**Searching films that contain tellurium for a given electron affinity**

This search looks for a crystal with an electron affinity of 3.376 eV, within 0.040 eV, among 12 films that contain tellurium. The electron affinity is calculated with PBE in GPAW 26.7.0 with local orbitals, one candidate at a time. Earlier calculations provide the starting data. The table lists the band gap for each candidate.

```
candidate	crystal structure	film	band gap (eV)
As2Te2S(010)	C2/m	7.7 Å	0.8
GeSnTeS(11-20)	R3m	4.2 Å	1.1
Cd3Te2Se(11-20)	P3m1	9.2 Å	1.4
InSb3Te4Se2(010)	Cm	8.4 Å	1.1
CdPbTeSe(11-20)	R3m	6.5 Å	1.7
In2Sb2Te5Se(010)	Cm	4.3 Å	1.6
SnPbTeS(010)	Cm	4.4 Å	1.3
TiSnAs2Te2(100)	Imm2	3.6 Å	0.7
Sn2TeS3(010)	Imm2	8.0 Å	0.5
AgSbTeSe(11-20)	P3m1	8.5 Å	0.9
BeCdHgTe3(11-20)	P3m1	8.9 Å	1.3
MgPbTeSe(11-20)	R3m	4.3 Å	1.9
```

Earlier results for films that contain tellurium show that those with a larger band gap mostly have a smaller electron affinity. This guides the choice of candidates.

The first calculation is for InSb3Te4Se2(010). The electron affinity is 3.890 eV. The target is lower than this result. The next choice is Cd3Te2Se(11-20), whose band gap is larger, at 1.4 eV. It gives 4.054 eV. Cd3Te2Se(11-20) breaks the expected tendency. Its result is further from the target than before. The band gap is therefore not the only factor. Since the value is too high, the next crystal needs a larger band gap. MgPbTeSe(11-20) has a band gap of 1.9 eV. Its calculated value is 3.285 eV. The last two results define a straight line in band gap. This line meets the target near 1.8 eV. CdPbTeSe(11-20) is nearest to that, at 1.7 eV, and gives 3.195 eV. The rule of thumb fails for CdPbTeSe(11-20), whose result moved away from the target. This shows that the band gap does not explain everything. The search proceeds. Since the value is too low, the next crystal needs a smaller band gap. In2Sb2Te5Se(010) has a band gap of 1.6 eV. Its calculated value is 3.391 eV. This crystal meets the tolerance. The search among candidates is complete.